**Which of the crystals that contain germanium has the wanted minimum direct gap**

Among 14 crystals that contain germanium, we look for one with a minimum direct gap within 0.10 eV of 3.43 eV. Calculations with SCAN in VASP 6.6.1 are run for one candidate at a time. Before these calculations, the structures had been relaxed with PBEsol. The mean atomic mass of every candidate is already known and is listed below.

```json
[
  {"candidate": "GePbTeSe", "structure": "R3m", "mean atomic mass (u)": 122},
  {"candidate": "Si4Ge", "structure": "R3m", "mean atomic mass (u)": 37},
  {"candidate": "GeO2", "structure": "I4_1/amd", "mean atomic mass (u)": 35},
  {"candidate": "Na2ZnGeO4", "structure": "C222_1", "mean atomic mass (u)": 31},
  {"candidate": "Si2GeN4", "structure": "Cc", "mean atomic mass (u)": 26},
  {"candidate": "Ti2Pt2SiGe", "structure": "P-4m2", "mean atomic mass (u)": 98},
  {"candidate": "Si5Ge7", "structure": "P3m1", "mean atomic mass (u)": 54},
  {"candidate": "Si11Ge", "structure": "P3m1", "mean atomic mass (u)": 32},
  {"candidate": "In2SiGeO7", "structure": "Cm", "mean atomic mass (u)": 40},
  {"candidate": "GePb2Se2S", "structure": "Immm", "mean atomic mass (u)": 113},
  {"candidate": "HfGe3O8", "structure": "Pm", "mean atomic mass (u)": 44},
  {"candidate": "MgGeO3", "structure": "R-3", "mean atomic mass (u)": 29},
  {"candidate": "Si6Ge7Sn", "structure": "R3", "mean atomic mass (u)": 57},
  {"candidate": "Mg2TiGeO6", "structure": "R3", "mean atomic mass (u)": 27}
]
```

Among crystals that contain germanium, a higher mean atomic mass mostly goes with a smaller minimum direct gap, according to earlier results. We use this to choose the next candidate.

First, Mg2TiGeO6 is calculated. The result is 3.76 eV. Since the value is too high, we choose GeO2, whose mean atomic mass is higher, at 35 u. Its result is 3.50 eV. This crystal meets the target of 3.43 eV within the tolerance, so it is the one we wanted.